## A target minimum direct gap among crystals that contain bismuth

Here's a search through 9 crystals that contain bismuth for a minimum direct gap of 1.457 eV (tolerance 0.040 eV). Each minimum direct gap is a PBE+D3(BJ) calculation in VASP, done one candidate at a time. Here is the mean nearest-neighbour distance for each candidate, taken from earlier calculations:

<table>
<tr><th>candidate</th><th>structure</th><th>mean nearest-neighbour distance (Å)</th></tr>
<tr><td>AlBiO3</td><td>cubic perovskite</td><td>2.039</td></tr>
<tr><td>LaBiSe2Cl2</td><td>P4mm</td><td>2.851</td></tr>
<tr><td>InBi2SbTe3Se3</td><td>Cm</td><td>2.861</td></tr>
<tr><td>Bi2Te2Se</td><td>R3m</td><td>3.023</td></tr>
<tr><td>BiSeS</td><td>C2/m</td><td>2.554</td></tr>
<tr><td>CuBiP2Se6</td><td>P-31c</td><td>2.333</td></tr>
<tr><td>BaBiS2F</td><td>P4/nmm</td><td>2.630</td></tr>
<tr><td>Sc4Bi2Te8Se</td><td>Cm</td><td>2.863</td></tr>
<tr><td>BiSbSe2Br2</td><td>P2_1/m</td><td>2.812</td></tr>
</table>

What helps here is that, in earlier results for crystals that contain bismuth, a larger mean nearest-neighbour distance has mostly come with a smaller minimum direct gap. So the mean nearest-neighbour distance can guide which one to check.

I started with LaBiSe2Cl2, which gives 1.371 eV. Too low means going to a smaller mean nearest-neighbour distance. For BiSbSe2Br2 (mean nearest-neighbour distance 2.812 Å) the result is 1.430 eV. This one meets the target of 1.457 eV, so the search ends here after two runs.